Choosing the biaxial strain in the (0001) plane for a desired volume per atom in MnSbS3 (R-3)

At which biaxial strain in the (0001) plane does the volume per atom of MnSbS3 (R-3) come to 20.99 Å³, within 0.03 Å³? This is determined here with rVV10 calculations carried out in the unnamed code. The calculations are possible at the settings -2.4, -1.6, -0.8 and 0 % and at no others.

Starting at 0 %, the calculation returns 21.16 Å³.

So far the value is too high. Since stretching a crystal usually gives it more volume, the next setting should lie on the side that corrects this, and −1.6 % was chosen. It gave 20.78 Å³.

A linear estimate from the last two points puts the target at roughly −0.72 %. The next run is therefore made at −0.8 %, the nearest available setting, and gives 20.97 Å³.

This result lies close enough to the target, so no further runs are needed.